At which biaxial strain in the (0001) plane does the density of CaPbF4 (R-3m) reach 5.980 g/cm³, within 0.010 g/cm³? To answer this, calculations with PBEsol in ABINIT are run at several settings. The calculations, however, can only be carried out at -2, -1, 0, +1 and +2 %, and at no other settings.

At -1 %, the initial run gives a value of 5.945 g/cm³.

The result up to this point is too low. It is known that stretching a crystal usually lowers its density, so the setting has to be shifted accordingly, and with -2 % the calculation gives 6.001 g/cm³. The search ends without a suitable setting. The results for the neighbouring settings -2 % and -1 % lie on either side of the target of 5.980 g/cm³, but neither falls within the tolerance. The closer of the two is -2 %, with 6.001 g/cm³, and a straight line between the two results would reach the target at about -1.6 %.